# Searching crystals that contain zirconium for a wanted band gap

This search covers 14 crystals that contain zirconium. The goal is a band gap of 0.86 eV, within 0.10 eV. Candidates are calculated one at a time with PBE in CP2K. Structure relaxation was done separately, with LDA. The table below lists the candidates with their known mean atomic mass.

| candidate | structure | mean atomic mass (u) |
|---|---|---|
| Zr2Hf4C3N3 | C2/m | 81.21 |
| ZrRu2MoN2 | P4mm | 69.55 |
| ZrHfO4 | P2_1/c | 55.62 |
| Zr3HfS8 | P-4m2 | 59.05 |
| ZrHf2C3 | Immm | 80.71 |
| Zr2HfO6 | Immm | 50.77 |
| ZrNbO4 | P2_1 | 41.35 |
| ZrPtSi2 | Pmma | 85.62 |
| ZrPbS3 | Pnma | 78.92 |
| ZrWO5 | Cc | 50.72 |
| ZrTi3O8 | Cmmm | 30.23 |
| Zr2Ni2SiGe | Pmn2_1 | 66.76 |
| BaSrZrHfO6 | Pmmm | 59.07 |
| Sr2ZrHfO6 | Amm2 | 54.09 |

Among crystals that contain zirconium, a higher mean atomic mass mostly goes with a smaller band gap. This is known from earlier results. It guides the choice of candidates.

ZrHfO4 is calculated first. Its band gap is 3.75 eV. This is too high. So we pick a crystal with a higher mean atomic mass: ZrPtSi2, with 85.62 u. It gives 0.00 eV. A straight line through the last two results puts the target at a mean atomic mass of about 78.74 u. Of the remaining candidates, ZrPbS3 comes nearest, with 78.92 u. It gives 0.94 eV. This is the crystal we were looking for. The search stops here.